The task is to pick, from 12 crystals of two elements, a crystal whose elastic constant C11 is 222.37 GPa, give or take 10.00 GPa. Each candidate is calculated in turn with PET-OMAD-S, using UPET. The following table gives one value per candidate: its mean nearest-neighbour distance, as found in earlier calculations.

| candidate | mean nearest-neighbour distance (Å) |
|---|---|
| In4Se3 (R-3m) | 2.872 |
| FeSi (P2_13) | 2.256 |
| MgSc (CsCl type) | 3.085 |
| Si5Sn2 (R3m) | 2.431 |
| RuTe2 (Pa-3) | 2.646 |
| BaPd2 (cubic Laves) | 2.963 |
| MoC (WC type) | 2.181 |
| V3Sb (Pm-3n) | 2.507 |
| BeO (wurtzite) | 1.645 |
| Pd5Pt3 (R-3m) | 2.746 |
| SnO2 (Pa-3) | 2.087 |
| Al3Ag (P-6m2) | 2.800 |

Earlier calculations on crystals of two elements show a trend that guides our choice: crystals of this kind with a larger mean nearest-neighbour distance mostly have a lower elastic constant C11. Our first choice is MgSc, and the calculation gives 56.01 GPa. Too low, so next comes RuTe2 with a smaller mean nearest-neighbour distance of 2.646 Å, giving 227.11 GPa. That is within the tolerance, which means we have found the crystal we wanted.